Which of 11 crystals that contain arsenic has a minimum direct gap of 0.287 eV, within 0.050 eV? Each candidate is calculated in turn. The calculations use LDA in GPAW 26.7.0. The crystal structures were relaxed beforehand with rev-vdW-DF2. The mean atomic mass of every candidate is already known. It is listed below.

| candidate | mean atomic mass (u) |
|---|---|
| AlB3As2N2 (Pmm2) | 29.66 |
| B3AsN2 (Cm) | 22.56 |
| AlB5As6 (Pm) | 44.21 |
| B2AsN (P-6m2) | 27.64 |
| Ga2AsBr (P-6m2) | 73.57 |
| WSiAs2O8 (Pm) | 40.81 |
| Ge2SbAsS5 (P3m1) | 55.80 |
| GaAsP2Se6 (P2_1) | 68.04 |
| As4Te3S3 (Cm) | 77.87 |
| GaAsP2Te6 (P2_1) | 97.22 |
| B6AsN5 (R32) | 17.48 |

Earlier results cover crystals that contain arsenic. In them, a smaller minimum direct gap usually accompanies a higher mean atomic mass. That trend guides which candidate comes next.

The search starts with As4Te3S3. The result is 0.533 eV. This lies above the target. The search moves to a higher mean atomic mass. The candidate is GaAsP2Te6 (97.22 u), and it gives 0.257 eV. That is the crystal looked for. No further candidates are needed.